**Finding the biaxial strain in the (001) plane that gives ZrHfTi2Si4 (Pm) a wanted strain normal to the plane**

At which biaxial strain in the (001) plane does the strain normal to the plane of ZrHfTi2Si4 (Pm) reach -0.45 %, within 0.09 %? We answer this with PBE calculations in VASP 6.6.1. Only the settings -1, -0.5, +0.5 and +1 % are available for runs.

The search begins at +1 %, which gives -0.83 %. The value is too low. Since a crystal that is stretched in a plane usually gets thinner across it, the next setting to try is -0.5 %, which gives 0.44 %.

A linear estimate from the last two runs points to about +0.55 %, so we run at +0.5 %, the closest setting, and get -0.42 %. This is within the tolerance, so the search stops here.